This study identifies, by calculation, the strain along [001] under uniaxial stress required for the volume per atom of CrGe2S3 (Immm) to equal 17.81 Å³ within 0.01 Å³. All runs use PBEsol as implemented in VASP. The search is restricted to the discrete settings -2.4, -1.2, 0, +1.2 and +2.4 %.

Starting at 0 %, we obtain 17.71 Å³. The present value is too low. Because stretching a crystal usually gives it more volume, the appropriate next setting is +2.4 %, and this yields 17.85 Å³.

From a linear estimate through the last two points, the target should lie at roughly +1.7 %. At +1.2 %, the closest available setting, we obtain 17.79 Å³. Neither of the neighbouring settings +1.2 % and +2.4 % reproduces 17.81 Å³ within the tolerance, although their results lie on either side of it. The closest value, 17.79 Å³, is that of +1.2 %. A linear estimate between the two places the target at about +1.6 %.